Tuning the density of Ni4Pd3SiGe4 (I4mm) by biaxial strain in the (001) plane

The question here is which biaxial strain in the (001) plane gives Ni4Pd3SiGe4 (I4mm) a density of 8.39 g/cm³, within 0.01 g/cm³, and we settled it with PET-OMat-S calculations in UPET. The available runs are restricted to -1, 0, +1 and +2 %, and intermediate settings were not computed.

At 0 %, the starting point, the result is 8.57 g/cm³. Given that stretching a crystal usually lowers its density, a value that is too high points toward +1 %, and the run there gave 8.48 g/cm³. From a straight line through the two latest points, the target should lie at about +2.0 %. The closest setting, +2 %, gives 8.39 g/cm³. With this the target of 8.39 g/cm³ is met within the tolerance, and the search is complete.